### Tuning the mean nearest-neighbour distance of Li2ZrWO6 (R3) by biaxial strain in the (0001) plane

Aim: find the biaxial strain in the (0001) plane at which Li2ZrWO6 (R3) has a mean nearest-neighbour distance of 1.925 Å (tolerance 0.002 Å). Method: SevenNet-0+D3(BJ), run in SevenNet 0.13.0. Calculations are limited to the settings -4.5, -3, -1.5 and 0 %.

Began at 0 % and got 1.965 Å. -3 % next, because the value is too high and stretching a crystal usually moves its atoms apart. Result: 1.938 Å. A straight line through the last two runs reaches the target at about -4.4 %. Nearest available setting is -4.5 %, which gives 1.926 Å. That meets the target of 1.925 Å within tolerance. No further runs needed.